## ZnFePBr (Cm): mean nearest-neighbour distance against biaxial strain in the (100) plane

The question is what biaxial strain in the (100) plane brings the mean nearest-neighbour distance of ZnFePBr (Cm) to 2.440 Å, give or take 0.001 Å. It is settled by PBE calculations in VASP. The choice is restricted to -0.8, 0, +0.8 and +1.6 %.

A first run is made at 0 %. It gives 2.444 Å. -0.8 % is tried next because the value so far is too high and stretching a crystal usually moves its atoms apart. The result is 2.440 Å. This is close enough, and the search ends.